Locating a crystal with a chosen formation energy among crystals of space group Immm

Aim of this experiment: find, among 11 crystals of space group Immm, one with a formation energy of -0.7573 eV/atom (tolerance 0.1000 eV/atom). Method: r2SCAN in VASP, one candidate after the other. For each candidate, the mean nearest-neighbour distance is known from previous calculations, as listed here.

```
candidate    mean nearest-neighbour distance (Å)
Mg5Zn2O7                                  2.1004
Sn3Se2S                                   2.9422
Nb3VO8                                    2.0002
Ge3Se2S                                   2.7460
Ag8S                                      2.5549
Pb3Se2S                                   3.0205
TiSi3O8                                   1.7842
Y2Ga3N5                                   2.1770
GaIn2Te2Se                                2.9232
TaNb3Al4O16                               1.9376
SiSn3O8                                   1.9009
```

Earlier results for crystals of space group Immm show that those with a larger mean nearest-neighbour distance mostly have a higher formation energy. This guides the choice of the next candidate. The first candidate is Mg5Zn2O7. Its formation energy comes out as -2.6194 eV/atom. The value falls short of the target. A candidate with a larger mean nearest-neighbour distance is Ge3Se2S (2.7460 Å), and its result is -0.1344 eV/atom. A straight line through the last two results puts the target at a mean nearest-neighbour distance of about 2.5842 Å. Of the remaining candidates, Ag8S (2.5549 Å) comes nearest. It gives 0.1432 eV/atom. Contrary to the rule of thumb, Ag8S took us further from the target. The mean nearest-neighbour distance evidently does not decide everything, and the search goes on. We are above the target and go to a smaller mean nearest-neighbour distance: the calculation for Y2Ga3N5, with a mean nearest-neighbour distance of 2.1770 Å, yields -0.7715 eV/atom. This crystal is therefore the one we were looking for, and the search ends after four runs.